The question was which of 9 crystals that contain boron reaches a formation energy of −0.30 eV/atom within 0.03 eV/atom, and we answered it by calculating one candidate at a time with PBEsol in Quantum ESPRESSO 7.5.

Below, each candidate is shown with its known mean atomic mass.

```
candidate            mean atomic mass (u)
GaB2As3 (Cmc2_1)                    52.68
MgTi3B8 (P6/mmm)                    21.20
CoNi3B2 (Fmm2)                      42.77
FeNiB2 (I-4m2)                      34.04
AlIn2BAs4 (P3m1)                    70.89
AlGa2BN4 (Pm)                       29.16
InB5As3N3 (Cm)                      36.30
AlB5P2N4 (Cm)                       16.58
Sc2Al4GaBN8 (I-4m2)                 24.40
```

Among crystals that contain boron, a higher mean atomic mass has mostly gone with a higher formation energy in earlier results, and this guides which candidate to try. A first calculation for MgTi3B8 yields a formation energy of −0.84 eV/atom. This is too low, so we turned to a crystal with a higher mean atomic mass: CoNi3B2, whose mean atomic mass is 42.77 u, gives −0.31 eV/atom. The result falls within the tolerance, so this is the crystal the search was looking for.